Among 10 crystals of space group P3m1 that contain carbon, one with an elastic constant C44 of 80.42 GPa (within 3.00 GPa) is sought. Candidates are calculated one after the other with SevenNet-l3i5 in SevenNet.

The following table lists the previously calculated formation energy of each candidate.

| candidate | formation energy (eV/atom) |
|---|---|
| NbSi7C8 | -0.18 |
| NbGeC2 | 0.27 |
| Hf3Al2W3C4 | -0.32 |
| TaV2MoCN3 | -0.66 |
| HfVCN | -0.96 |
| Hf3Nb3Al2C4 | -0.71 |
| VWCN | -0.49 |
| Hf2TiCN2 | -1.53 |
| TaGeSnC | 0.60 |
| Ti3Mo3Si2C4 | -0.54 |

Earlier results for crystals of space group P3m1 that contain carbon indicate that those with a higher formation energy mostly have a lower elastic constant C44, and the choice was guided by this.

For Hf2TiCN2, taken as the first candidate, 144.94 GPa is obtained. The value is too high. A candidate with a higher formation energy, Ti3Mo3Si2C4 at -0.54 eV/atom, was calculated next and yields 78.13 GPa. This crystal meets the tolerance and is the one that was looked for.